For ZrCl4 (P2/c), which pressure gives a band gap of 3.36 eV, within 0.03 eV? We answer this with calculations in GPAW, using PBE+D3(BJ). Only the settings 0, 1.5, 3 and 6 GPa are available for calculation.

We begin at 0 GPa, which gives 3.56 eV. With the first setting already at the limit of the range and its result too high, every remaining candidate lies on one side. Next in line is 1.5 GPa, with a result of 3.36 eV. The result falls within the tolerance, so no further runs are needed. In all, two runs were made.